### Dependence of the minimum direct gap of NaBiS2 (R-3m) on biaxial strain in the (0001) plane

For NaBiS2 (R-3m), the biaxial strain in the (0001) plane was sought at which the minimum direct gap equals 2.263 eV to within 0.004 eV, using GPAW 26.7.0 with HSE06@PBE. These calculations start from structures relaxed with a different method, PBE. Runs can be carried out at -1.5, -1, -0.5 and 0 % and at no other settings.

Starting at 0 % gave 2.236 eV. The first run was made at the extreme end of the available settings, and its result was too low. Only settings on one side therefore remain, and -1 % was taken next. It gave 2.292 eV. A linear estimate from the last two results places the target near -0.48 %. The closest available setting is -0.5 %, which gave 2.264 eV. This lies within the tolerance, and the search was completed.